Using PBEsol in VASP 6.6.1, runs on Mg2SnBr6 (single layer) are made at several values of biaxial strain in its plane until the mean nearest-neighbour distance comes to 2.6928 Å, within 0.0010 Å. Only the settings -1.6, -0.8, 0, +0.8 and +1.6 % were available for the calculations.

A first calculation was made at 0 %. It gave 2.7023 Å.

Since the value so far is too high and stretching a crystal usually moves its atoms apart, the search continued with -0.8 %. This run gave 2.6976 Å.

A linear estimate from the last two results places the target near -1.62 %. The run at -1.6 %, the closest setting available, gave 2.6930 Å.

The target is thus met within the tolerance, and the search concludes.